Tuning the volume per atom of ScN (rock salt) by share of N replaced by C

Aim: find the share of N replaced by C at which ScN (rock salt) has a volume per atom of 11.90 Å³ (tolerance 0.07 Å³). Method: PBEsol, run in Quantum ESPRESSO 7.5. Calculations are limited to the settings 0, 25, 50, 75 and 100 %.

Began at 75 % and got 12.08 Å³. Too high so far, and one run does not show which way to move. Second run at 50 %: 11.75 Å³. Search ended without a match. The target (11.90 Å³) falls between the results for 50 % and 75 %, which are adjacent settings, yet both are outside tolerance. 50 % comes nearest with 11.75 Å³. Linear interpolation puts the target at roughly 61 %.